We have 13 crystals that contain arsenic and want one with a density of 3.8 g/cm³, give or take 0.1 g/cm³. Each candidate gets its own PBE calculation in VASP 6.6.1.

The following table gives the known mean atomic mass of each candidate.

\begin{tabular}{lrr}
\hline
candidate & structure & mean atomic mass (u) \\
\hline
Al5BAs6 & P31m & 50 \\
BAs & I-43m & 43 \\
ScAsSe4 & Cmmm & 73 \\
Al2BAs3 & R-3m & 48 \\
Ga4As3P & I-42m & 67 \\
Ga3AsP2 & P3m1 & 58 \\
Sc2As3Se3 & Pmmm & 69 \\
Si6As & P6/mmm & 35 \\
GaAs3 & Pm-3n & 74 \\
Sn2As3 & Amm2 & 92 \\
ScAs3 & Cu3Au type & 67 \\
Ag2As & R-3m & 97 \\
GaAl3As4 & Pm-3m & 56 \\
\hline
\end{tabular}

Among crystals that contain arsenic, a higher mean atomic mass mostly goes with a higher density, according to earlier results. The search uses this to pick its next candidate.

1. We begin with ScAsSe4, which gives 4.7 g/cm³.
2. Too high. We turn to Ga3AsP2, whose mean atomic mass is lower at 58 u, and obtain 4.4 g/cm³.
3. To bring the value down, we try Al5BAs6, with a mean atomic mass of 50 u, which is lower. It returns 3.8 g/cm³.

That matches the target of 3.8 g/cm³, and the search ends after three runs.